Hf3AlN (Cmcm): adjusting biaxial strain in the (001) plane to reach a set mean nearest-neighbour distance

At what biaxial strain in the (001) plane does Hf3AlN (Cmcm) have a mean nearest-neighbour distance of 2.3845 Å, within 0.0008 Å? PET-OMat-S runs in UPET are used to find out. At 0, +0.75, +1.5 and +2.25 % a run is possible, and at no other setting.

The first run, at +0.75 %, gives 2.3750 Å.

Because stretching a crystal usually moves its atoms apart, a value that is too low calls for a move toward +1.5 %. There the result is 2.3814 Å.

That step moved toward the target, not far enough. A run at +2.25 % yields 2.3848 Å.

This lies within the tolerance. Done in three runs.

Exactly 2.3845 Å lies at about +2.184 %, interpolating between runs.